To settle which biaxial strain in the (001) plane yields a volume per atom of 14.168 Å³ for AgO (P4_2/mmc), within 0.020 Å³, a series of PBEsol calculations was run in VASP. Because runs can only be performed at -0.75, 0, +0.75 and +1.5 %, the question comes down to choosing among these settings.

Starting at +0.75 %, the calculation returns 14.358 Å³.

It is known that stretching a crystal usually gives it more volume. Since the value found so far is too high, the search shifts accordingly to -0.75 %, where the result is 14.155 Å³.

This result is close enough to the target of 14.168 Å³, and the search stops.